Here 13 crystals that contain sodium are screened for a Young's modulus of 83 GPa, with a tolerance of 8 GPa, by calculating one candidate after the other with SevenNet-0 in SevenNet. The table below lists the formation energy for each candidate, taken from earlier calculations.

| candidate | formation energy (eV/atom) |
|---|---|
| Na3Li4AgS4 (P-43m) | -1.0247 |
| Na5CuSb2 (R-3m) | -0.3525 |
| NaAuHg (P-6m2) | -0.2555 |
| NaSc2AuO4 (C2/m) | -2.5511 |
| Na3ICl2 (C2/c) | -1.6826 |
| Na4Ta3SbO12 (P-1) | -2.4215 |
| NaLaTi2O6 (P4/mmm) | -3.0777 |
| Na2PNO6 (Pm) | -1.4866 |
| Na2YS2F (Cmmm) | -1.9663 |
| BaNaNb2O6 (P4/mmm) | -2.6313 |
| Na3Li2ReO6 (C2) | -1.8248 |
| Na5In3O4 (I4/mmm) | -0.9932 |
| Rb3NaMg4F12 (Im-3m) | -3.2111 |

The choice of candidates is guided by earlier results for crystals that contain sodium, in which a higher formation energy has mostly gone together with a lower Young's modulus.

1. Starting with BaNaNb2O6, the calculation gives 215 GPa.
2. That is too high, so the next candidate should have a formation energy that is higher: Na5In3O4, with -0.9932 eV/atom. It gives 48 GPa.
3. Drawing a straight line through the two most recent results suggests a formation energy near -1.3365 eV/atom, so the next candidate is Na2PNO6, with -1.4866 eV/atom, which yields 16 GPa.
4. For Na2PNO6 the value went the wrong way despite the rule of thumb, which shows that the formation energy alone does not decide the outcome. Even so, the search goes on. Being too low, this calls for a candidate with a formation energy that is lower. Na4Ta3SbO12, at -2.4215 eV/atom, gives 213 GPa.
5. A straight line through the last two results puts the target at a formation energy of about -1.8046 eV/atom. Of the remaining candidates, Na3Li2ReO6 comes closest at -1.8248 eV/atom, and it gives 88 GPa.

This is the crystal we were looking for, so the search stops here.